Using SIESTA at the LDA level, we looked for a crystal among 9 crystals that contain gallium whose band gap is 0.76 eV, within 0.04 eV, one calculation at a time. The formation energy of each candidate is already known from earlier calculations:

| candidate | structure | formation energy (eV/atom) |
|---|---|---|
| LiGaTe2 | I-42d | -0.584 |
| GaIn2Sb3 | I-4m2 | -0.087 |
| Al2GaInS6 | P-3m1 | -0.898 |
| Ga2PN | Cm | -0.491 |
| Al2Ga2SbP3 | Pm | -0.362 |
| MgTiGaIr | F-43m | -0.599 |
| AlGa2In2As5 | P1 | -0.318 |
| SrGa2Ag3 | P6/mmm | -0.281 |
| Ga2Ge2Te5 | R3m | -0.178 |

Earlier results for crystals that contain gallium suggest that the band gap is mostly smaller where the formation energy is higher, and the search uses this as a guide.

For Al2Ga2SbP3, the first candidate, the band gap is 0.56 eV.

The result is below the target, so we moved to Ga2PN, whose formation energy is lower at -0.491 eV/atom. It gives 0.00 eV.

With Ga2PN the result drifted away from the target, against expectation from the formation energy. So the formation energy is not all that counts, and we went on. Since the value falls short, we chose Al2GaInS6, with a lower formation energy of -0.898 eV/atom, and obtained 0.74 eV.

That identifies the crystal sought, and no further candidates are needed.